Calculations with LDA, run in CP2K 2026.2, are used here to find which of 14 crystals that contain bismuth has a maximum zone-centre phonon frequency without LO shift of 103.97 cm⁻¹, within a tolerance of 7.00 cm⁻¹, testing one candidate at a time.

The starting point is the mean nearest-neighbour distance of each candidate, which earlier calculations have already supplied:

```
candidate,mean nearest-neighbour distance (Å)
GeBiSbS4 (I-4m2),2.68
GaInBiAs (Pmm2),2.59
Bi2AsSeCl (I-4m2),2.97
BiTe (rock salt),3.19
InBiSb2Te6 (R3m),3.01
Ga2InBi2P (I-4m2),2.59
GaIn2Bi3 (I-4m2),2.80
Bi2SbTe2S (P-3m1),3.03
AlIn2Bi3 (P3m1),2.79
Bi3SbS6 (R3m),2.75
InBiSe3 (C2/m),2.75
GeBi2Te4 (I-4m2),2.99
ScBiTe2S (R3m),2.82
In2CuBiSe2 (I-4m2),2.57
```

Previous results for crystals that contain bismuth point to a pattern. Those with a larger mean nearest-neighbour distance tend to have a lower maximum zone-centre phonon frequency without LO shift, and this pattern steers the search.

The first candidate is Ga2InBi2P, whose maximum zone-centre phonon frequency without LO shift comes out at 293.22 cm⁻¹.

Too high, so we move to a larger mean nearest-neighbour distance. The choice is BiTe, whose mean nearest-neighbour distance is 3.19 Å, and its result is 101.12 cm⁻¹.

This result is within the tolerance, and so this crystal is the answer to the search.